Target surface energy among films with (111) faces

Goal: a surface energy of 0.85 J/m² ± 0.10 J/m² among 13 films with (111) faces. Candidates are calculated one by one (PBEsol, Quantum ESPRESSO). From earlier calculations, the candidates have the following mean nearest-neighbour distances.

| candidate | crystal structure | film | mean nearest-neighbour distance (Å) |
|---|---|---|---|
| LaIn3(111) | Cu3Au type | 8.1 Å | 3.20 |
| MnNi3(111) | Cu3Au type | 4.0 Å | 2.42 |
| Ti3Au(111) | Cu3Au type | 9.3 Å | 2.81 |
| Al(111) | fcc | 9.3 Å | 2.83 |
| Cu3Pd(111) | Cu3Au type | 10.6 Å | 2.56 |
| CaCl2(111) | fluorite | 3.8 Å | 2.90 |
| CdF2(111) | fluorite | 9.3 Å | 2.34 |
| NiMo3(111) | Cu3Au type | 6.6 Å | 2.64 |
| Cr(111) | bcc | 4.1 Å | 2.16 |
| Co(111) | fcc | 4.0 Å | 2.36 |
| Al3Cu(111) | Cu3Au type | 4.5 Å | 2.71 |
| Ru(111) | fcc | 8.7 Å | 2.58 |
| FeNi3(111) | Cu3Au type | 6.0 Å | 2.44 |

For films with (111) faces, earlier results link a larger mean nearest-neighbour distance mostly to a lower surface energy. The next candidate is picked accordingly.

Start with Al3Cu(111): 0.97 J/m². Too high. Next is Ti3Au(111), whose mean nearest-neighbour distance is larger (2.81 Å). Result: 2.02 J/m². Ti3Au(111) contradicts the rule of thumb, moving away from the target. The mean nearest-neighbour distance is not all that counts, and the search goes on. To come down, the search turns to a larger mean nearest-neighbour distance: LaIn3(111) (mean nearest-neighbour distance 3.20 Å) yields 0.88 J/m². This matches 0.85 J/m² within the tolerance, so this crystal is the one looked for.